## The band gap of KI (zinc blende) as a function of the volume per atom

To determine the volume per atom at which KI (zinc blende) attains a band gap of 4.19 eV, within 0.02 eV, a series of PBE calculations was carried out in the unnamed code. Calculations are available only at 53.456, 60.041, 61.958, 62.377, 63.739, 63.843 and 67.706 Å³, so the search is confined to these settings.

A first run at 63.843 Å³ produces 3.89 eV.

To learn how the value responds, a second run at 61.958 Å³ follows the first, too low, result. It gives 3.95 eV.

Drawing a straight line through the last two points suggests a setting of about 54.42 Å³. The calculation at 53.456 Å³, the nearest possible value, gives 4.18 eV.

That result falls within the tolerance, which brought the search to an end.